Target maximum atomic spin moment: a search among crystals that contain titanium

Which of the 8 crystals that contain titanium has a maximum atomic spin moment of 2.616 μB, to within 0.070 μB? The maximum atomic spin moment is calculated for one candidate at a time with LAK in VASP. The candidates and their volume per atom, as found in earlier calculations, are as follows.

| candidate | volume per atom (Å³) |
|---|---|
| TiCrCN (P4/mmm) | 9.831 |
| TiMnO3 (R-3) | 11.076 |
| TiClF3 (cubic perovskite) | 12.615 |
| TiCrCN (Cm) | 9.714 |
| TiInF4 (P-43m) | 22.071 |
| TiCrSiC3 (P3m1) | 11.907 |
| TiCuMo (half-Heusler) | 18.946 |
| HfTi4CrN6 (P3m1) | 10.062 |

The choice of candidate is guided by earlier results for crystals that contain titanium: in these, the volume per atom and maximum atomic spin moment mostly move in opposite directions, so a larger volume per atom points to a smaller maximum atomic spin moment. We begin with TiCrCN (P4/mmm), which gives 2.708 μB. Since the value is too high, HfTi4CrN6 is tried next because of its larger volume per atom of 10.062 Å³. Its result is 2.675 μB. As this falls within the tolerance, the search ends with this crystal after two runs.